For Y2O3 (P-3m1), the biaxial strain in the (0001) plane is varied until the calculated band gap equals 4.07 eV within 0.01 eV. All runs use LDA in Quantum ESPRESSO 7.5. The calculations were performed on structures that had been relaxed beforehand with r2SCAN. Only the following settings can be evaluated: 0, +0.8, +1.6 and +2.4 %.

At +1.6 %, the initial run gives 3.96 eV. The value is too low, and one run alone does not indicate the direction of change. A second run at 0 % gives 4.07 eV. This meets the tolerance, and the search is complete after two runs.